Task: find the pressure that brings the density of In2CdGeO6 (P-6m2) to 6.877 g/cm³. The result may deviate by 0.040 g/cm³. We compute with PBE in VASP. The available settings are 0, 5, 10 and 15 GPa. No others can be used.

First run: at 0 GPa, the value is 6.181 g/cm³. The value so far is too low. We know that pressure raises the density. The next setting is therefore 5 GPa. It gives 6.468 g/cm³. From the last two runs, a straight line gives about 12.1 GPa. We take 10 GPa, the nearest setting. It returns 6.692 g/cm³. Draw a straight line through the last two points. It meets the target near 14.1 GPa. At 15 GPa, the closest setting, we get 6.886 g/cm³. This is close enough. The search is complete after four runs.